# Matching a target transverse speed of sound within crystals of space group Cm that contain carbon

This report follows a search among 12 crystals of space group Cm that contain carbon. The target is a transverse speed of sound of 5.27 km/s within 0.07 km/s, and we calculate each candidate with PET-OMat-S in UPET. The table below lists the mean atomic mass of each candidate, which is already known.

\begin{tabular}{lr}
\hline
candidate & mean atomic mass (u) \\
\hline
TaNb5C2N4 & 60.5 \\
Nb4VC2N3 & 48.9 \\
Si4PbC5 & 38.0 \\
Si3GeSnC & 47.9 \\
Si7Ge8C & 49.4 \\
Zr2Hf2CN3 & 74.2 \\
Si5Ge5SnC & 52.9 \\
Hf5P2CN2 & 99.4 \\
Ta2W4C5N & 97.6 \\
SiGe4C & 55.1 \\
GePb6C & 166.0 \\
Si4GeSn2C5 & 40.2 \\
\hline
\end{tabular}

For crystals of space group Cm that contain carbon, earlier results show that the transverse speed of sound mostly falls as the mean atomic mass rises, with a higher mean atomic mass giving a lower transverse speed of sound. This steers the search.

1. The search begins with Nb4VC2N3. Its transverse speed of sound is 4.20 km/s.
2. The last value lies below the target, so the next candidate needs a lower mean atomic mass. We choose Si4PbC5 (38.0 u), which gives 5.28 km/s.

This crystal is the one the search looks for, so it ends here.